# Which crystal fits? A target volume per atom among crystals of space group P4/nmm

The task is to find a crystal among 12 crystals of space group P4/nmm whose volume per atom is 17.10 Å³. A deviation of 0.80 Å³ is allowed. We calculate one candidate after another with r2SCAN in VASP. The mean atomic mass is already known for each candidate. The table lists it.

| candidate | mean atomic mass (u) |
|---|---|
| Ge2SeS | 64 |
| TaRuN | 99 |
| CsAgCl2 | 78 |
| MgCdO2 | 42 |
| MoSeO | 64 |
| LiTi | 27 |
| SrMnSn | 87 |
| NaPbSb | 117 |
| TiAg | 78 |
| MgAgP | 54 |
| Pb2SeS | 131 |
| Sn2SeS | 87 |

Earlier results for crystals of space group P4/nmm show a trend. Those with a higher mean atomic mass mostly have a larger volume per atom. We use this to choose the next candidate. The first candidate is CsAgCl2. Its volume per atom comes out as 31.59 Å³. Too high. We move to a lower mean atomic mass and choose MgCdO2 (42 u). The result is 11.49 Å³. The last two results give a linear estimate. The target should lie at a mean atomic mass of about 52 u. Among those left, MgAgP is closest at 54 u. It yields 17.61 Å³. This is the crystal we were looking for. The search stops here.